The mean nearest-neighbour distance of ZnSe (wurtzite) is to be brought to 2.4121 Å (tolerance 0.0020 Å) by varying the thickness of a film with (10-10) faces. Each run uses r2SCAN in VASP 6.6.1. Available settings for the runs: 3.5, 7, 10.5 and 14 Å. No other values can be run.

Starting at 7 Å, the result is 2.3755 Å. The value is below the target, and the direction is not yet known. Second run at 10.5 Å gives 2.3977 Å. Right direction, too short a step. Run at 14 Å: 2.4112 Å. The target was 2.4121 Å, and this result is within tolerance. Done.